**Setting the volume per atom of TiSe2O6 (P2_1/c) through the biaxial strain in the (001) plane**

The volume per atom of TiSe2O6 (P2_1/c) should reach 13.97 Å³, within 0.01 Å³. The biaxial strain in the (001) plane needed for this is found from PBEsol calculations in VASP. Calculations are available only at the following settings: -0.8, 0, +0.8 and +1.6 %.

The first run, at 0 %, gives 14.06 Å³. It is known that stretching a crystal usually gives it more volume. As the value is too high, the search moves to -0.8 % and obtains 13.97 Å³. With this value inside the tolerance, the search is complete after two runs.